The lattice parameter a of Al7GaN8 (P3m1) should come to 3.111 Å, within 0.001 Å. The question is which pressure achieves this. Runs with PET-OMat-S+D3(BJ) in UPET 0.3.1 are used to find out. The search is limited to 0, 1.5, 3 and 4.5 GPa. Runs cannot be made at any other setting.

The first run is at 3 GPa. It gives 3.104 Å.

The value so far is too low. It is known that pressure usually shortens the lattice parameters. The next setting is therefore 1.5 GPa. It gives 3.111 Å.

This lies within the tolerance. The search took two runs.